## Dependence of the density of In6AsP5 (C222) on biaxial strain in the (001) plane

This section determines the biaxial strain in the (001) plane at which the density of In6AsP5 (C222) reaches 4.932 g/cm³, within 0.005 g/cm³, using PET-MAD-S 1.6 calculations in UPET 0.3.1. Calculations are available only at the settings -2.4, -1.6, -0.8 and 0 %.

At 0 %, the initial run gives 4.861 g/cm³. It is known that stretching a crystal usually lowers its density. As the result so far is too low, the search moves to -0.8 %, where the value is 4.894 g/cm³.

By a linear estimate through the last two points, the target lies at about -1.72 %. The next run therefore uses -1.6 % and gives 4.929 g/cm³. This value lies within the tolerance of the target, so the search stops here.